For VCo2Ni (R-3m), we seek the share of V replaced by Ta at which the lattice parameter c comes to 18.702 Å within 0.020 Å, using SevenNet-0 calculations in SevenNet 0.13.0. Calculations are available only at 0, 33.3, 66.7 and 100 %, so the answer must be chosen from these settings.

In the first run, at 66.7 %, the value obtained is 18.641 Å. With the value below the target and no slope available from one run, a second run is made at 0 %, giving 18.132 Å. Because the value moved the wrong way, the direction is reversed and 100 % is tried, giving 18.754 Å. The target of 18.702 Å falls between the results for the neighbouring settings 66.7 % and 100 %, yet both miss it by more than the tolerance. The nearest result is 18.754 Å for 100 %. Linear interpolation places the target at about 85 %.